# The mean nearest-neighbour distance of BP (zinc blende) as a function of strain along [111] under uniaxial stress

The question here is which strain along [111] under uniaxial stress gives BP (zinc blende) a mean nearest-neighbour distance of 1.987 Å, within 0.001 Å, and we settled it with GFN1-xTB calculations in tblite 0.8.0. Calculations are available only at -1.5, 0, +1.5 and +3 %, so the answer is limited to these settings.

Starting at +1.5 %, we obtain 1.984 Å.

The value so far is too low, and since stretching a crystal usually moves its atoms apart, the next run moved to +3 %, which gave 1.987 Å.

The result falls within the tolerance, so no further runs are needed. In total the search took two runs.